For Al4AsP3 (Pm), the share of Al replaced by Ge is sought at which its maximum gap near the Fermi level comes to 1.445 eV, within 0.005 eV, by means of PBE+D3(BJ) calculations performed with VASP. Before these calculations were carried out, the crystal structures had been relaxed with a different method, PBEsol. Calculations are available only at 0, 4.17, 6.25 and 12.5 %, so the answer can be given only in terms of these settings.

The first setting tried is 12.5 %, which gives 1.038 eV.

With the first run at one end of the range producing a value that was too low, only settings lying on one side were left to examine. Of these, 6.25 % came next, and the result was 1.342 eV.

A linear estimate based on the last two runs puts the target near 4.1 %. Since the closest setting available is 4.17 %, the run is made there, with a result of 1.436 eV.

This is closer to the target but still short of it, and the search therefore continues in the same direction at 0 %, which yields 1.448 eV.

This falls within the tolerance around the target of 1.445 eV, so the search closes after four runs.

By interpolation between the runs, a value of exactly 1.445 eV corresponds to a setting of about 1.04 %.

Taken together, the runs of this section appear in the following table in chronological order.

| share replaced (%) | max. gap near the Fermi level (eV) |
|---|---|
| 12.5 | 1.038 |
| 6.25 | 1.342 |
| 4.17 | 1.436 |
| 0 | 1.448 |